### Uniaxial stress of Si4Ge (R-3m) as a function of strain along [1-100] under uniaxial stress

We seek the strain along [1-100] under uniaxial stress that brings the uniaxial stress of Si4Ge (R-3m) to 1.14 GPa, within 0.20 GPa, using Tersoff calculations in LAMMPS. Given: calculations can be carried out at -1.5, -0.75, +0.75 and +1.5 % and at no intermediate or further setting.

Starting at -1.5 %: -2.10 GPa.

It is known that more stretching needs more tensile stress. With the value too low, the search moves to -0.75 %, which gives -1.04 GPa.

The linear estimate is about +0.79 %, and the nearest setting available is +0.75 %. It gives 1.08 GPa.

This is within the tolerance, and the search ends.